Matching the transverse strain of Ga5In3As4N4 (P3m1) to a target value through the strain along [1-100] under uniaxial stress

The strain along [1-100] under uniaxial stress at which the transverse strain of Ga5In3As4N4 (P3m1) reaches 0.250 %, within 0.050 %, is sought by calculations with PET-MAD-S 1.6 in UPET. No settings other than -1.5, -0.75, +0.75 and +1.5 % were considered in the runs.

A first run at +1.5 % gives -0.452 %.

The result is too low, and a crystal that is stretched in one direction usually shrinks across it. The next setting is therefore -0.75 %, for which 0.240 % is obtained. With this, the tolerance is satisfied. In total, two runs were made.